Search over biaxial strain in the (0001) plane for a target volume per atom in MgZn2O3 (P3m1)

This search fixes the biaxial strain in the (0001) plane for which MgZn2O3 (P3m1) reaches a volume per atom of 11.757 Å³, give or take 0.020 Å³. Calculations: PET-MAD-S 1.6, UPET. We can run the calculations only at -0.75, 0, +0.75 and +1.5 %.

We begin with 0 %, which yields 11.798 Å³. So far the value is too high, and stretching a crystal usually gives it more volume. This points to −0.75 % as the next setting. It gives 11.689 Å³. The available settings offer no match. −0.75 % and 0 % are neighbours whose results enclose 11.757 Å³, and both miss it by more than the tolerance. The nearest is 0 %, which gives 11.798 Å³, and a straight line between the results crosses the target near −0.28 %.